Target: a volume per atom of 14.49 Å³ for TaNbAl4Ni2 (Cm), within 0.01 Å³. The biaxial strain in the (001) plane is varied. Runs use PBEsol in VASP 6.6.1. Runs are available only at 0, +0.75, +1.5 and +2.25 %.

The first run is at 0 %. It gives 14.41 Å³.

The value is too low, and stretching a crystal usually gives it more volume. So +0.75 % comes next. It gives 14.49 Å³.

That is close enough to 14.49 Å³. Search done after two runs.